### The mean nearest-neighbour distance of Ge2Bi2Se5 (single layer) as a function of biaxial strain in its plane

Using VASP with HSE06, we search for the biaxial strain in its plane giving Ge2Bi2Se5 (single layer) a mean nearest-neighbour distance of 2.839 Å, within 0.001 Å. Runs can only be done at -0.5, 0, +0.5 and +1 %.

At 0 %, the first result is 2.826 Å.

Next comes +1 %, chosen because stretching a crystal usually moves its atoms apart and the value so far is too low. This run gives 2.839 Å.

That is close enough to the target of 2.839 Å, and the search stops here.